At which strain along [100] under uniaxial stress does the uniaxial stress of GeSn (Pmma) reach -0.98 GPa? We allow a tolerance of 0.10 GPa and find the answer with PBEsol calculations in GPAW. The settings available to us are limited to -1.6, -0.8, +0.8 and +1.6 %, so the search has to stay within these values.

To start, we run the calculation at +0.8 %. It gives 0.56 GPa.

The value so far is too high. We know that more stretching needs more tensile stress, so the next setting should lie on the side this points to. We try -1.6 %, which gives -1.01 GPa.

That result lies within the tolerance, and we can stop here. The search took two runs.